Which of 9 crystals of space group P-3m1 that contain sulfur has a minimum direct gap of 3.2 eV, within 0.1 eV? To find out, the minimum direct gap was calculated for one candidate after another with r2SCAN+D3(BJ) in VASP 6.6.1.

The table below lists the mean nearest-neighbour distance of each candidate, taken from earlier calculations.

<table>
<tr><th>candidate</th><th>mean nearest-neighbour distance (Å)</th></tr>
<tr><td>SiSn3Se4S4</td><td>2.57</td></tr>
<tr><td>Mg2In2Te2S3</td><td>2.56</td></tr>
<tr><td>HfSn2S6</td><td>2.56</td></tr>
<tr><td>GeSn3Se4S4</td><td>2.60</td></tr>
<tr><td>Mo2Se3S</td><td>2.49</td></tr>
<tr><td>ZrSnS4</td><td>2.57</td></tr>
<tr><td>Mg2Al2Te2S3</td><td>2.42</td></tr>
<tr><td>ZrSeS</td><td>2.65</td></tr>
<tr><td>Mg2Ga2Te2S3</td><td>2.43</td></tr>
</table>

The choice of candidates was guided by earlier results for crystals of space group P-3m1 that contain sulfur, in which a larger mean nearest-neighbour distance is mostly accompanied by a smaller minimum direct gap.

First, GeSn3Se4S4 was calculated, and the result is 0.8 eV. As this is too low, a crystal with a smaller mean nearest-neighbour distance was needed, and Mg2Al2Te2S3, at 2.42 Å, gives 3.2 eV. This lies close enough to the target of 3.2 eV, so the search ended with this crystal after two runs.